# Selecting among crystals that contain silver by electron mean free path at 300 K

Goal: an electron mean free path at 300 K of 11 nm, within 1 nm, among 12 crystals that contain silver. Candidates are run singly with PBEsol in the unnamed code.

The candidates and their Drude plasma energies, from earlier calculations:

```
candidate   structure  Drude plasma energy (eV)
TiAgIr2        P4/mmm                       4.3
SrGa2Ag3       P6/mmm                       5.3
In2Ni3Ag        P-6m2                       4.1
AgW3       Cu3Au type                       6.5
AlCuAg           P3m1                       7.6
CdAg2            R-3m                       8.1
Al5Ag            P2/m                       8.9
Ag3Pt          I4/mmm                       6.6
TiAl2Ag         P-6m2                       3.7
TiCu4Ag         F-43m                       3.6
AgRhIr2          P3m1                       7.1
InAg          WC type                       7.5
```

The choice is guided by earlier results for crystals that contain silver: where the Drude plasma energy is higher, the electron mean free path at 300 K is mostly longer as well.

1. The search starts with AgW3: electron mean free path at 300 K is 7 nm.
2. AgRhIr2 follows, chosen for its higher Drude plasma energy of 7.1 eV. Result: 8 nm.
3. Estimating linearly, the target corresponds to a Drude plasma energy of about 8.9 eV. Al5Ag, at 8.9 eV, is run next and gives 13 nm.
4. Linear estimate: Drude plasma energy near 8.2 eV. The nearest remaining candidate, CdAg2 at 8.1 eV, gives 28 nm.
5. The rule of thumb fails for CdAg2: its result is further from the target. Factors besides Drude plasma energy play a part. To bring the value down, InAg (Drude plasma energy 7.5 eV, so lower) is tried: 11 nm.

InAg gives 11 nm, which meets 11 nm. Total: five runs.